This search finds the biaxial strain in the (0001) plane for which HfSnO3 (R-3) reaches a density of 6.74 g/cm³, with a tolerance of 0.01 g/cm³. Runs use rev-vdW-DF2 in VASP 6.6.1. Runs are possible only at -3, -1.5, 0, +1.5 and +3 %.

The first run, at 0 %, gives 6.65 g/cm³.
Stretching a crystal usually lowers its density. As the value is too low, -1.5 % is the next setting to try. It gives 6.73 g/cm³.
The result lies within the tolerance, and no further runs are needed.